Task: among 12 crystals that contain silicon, find one with a minimum direct gap of 1.8 eV, within 0.2 eV. Each candidate is calculated separately with PBE0 in PySCF 2.15.1. Before these calculations, the structures had been relaxed with another method, PBEsol.

Below, the known mean atomic mass of each candidate is listed:

```
candidate  structure  mean atomic mass (u)
Si2Ge3Sn       I-4m2                  65.5
ZrSiO4          Cmmm                  30.6
SnSiO4          Cmmm                  35.1
SiGe            Imm2                  50.4
SiGe7           P3m1                  67.1
Si2Ge          P-3m1                  42.9
Si3SnC4         P3m1                  31.4
SiC3            P3m1                  16.0
Si3Sn          P-4m2                  50.7
Si6GeSn        P-42m                  45.0
ZrSiO4         F-43m                  30.6
Si3Sn          P-3m1                  50.7
```

The choice is guided by earlier results for crystals that contain silicon, where a smaller minimum direct gap is mostly found together with a higher mean atomic mass. Starting with Si3SnC4, the result is 4.4 eV. Since the result is too high, we pick a crystal with a higher mean atomic mass, namely Si3Sn (P-4m2) (50.7 u), and get 1.8 eV. This crystal matches the target of 1.8 eV within the tolerance, so it is the one we were looking for.